We sought the pressure at which Hf2TaGeO8 (Pmm2) had a lattice parameter c of 10.5920 Å, within 0.0090 Å, and answered the question with MACE-MPA-0 in MACE 0.3.16. Only the settings 0, 1.5, 3 and 6 GPa were open to calculation.

A first run was made at 6 GPa. It gave 10.4135 Å. Because pressure usually shortens the lattice parameters, and the value up to this point was too low, 1.5 GPa was taken as the next setting. It yielded 10.5426 Å. By a linear estimate through the last two points, the target lay at about -0.2 GPa. At 0 GPa, the nearest setting that could be used, the result was 10.5933 Å. It fell within the tolerance, so the search stopped at this point.

For reference, every run of this search is collected below in chronological order.

```
pressure (GPa)    c (Å)
6               10.4135
1.5             10.5426
0               10.5933
```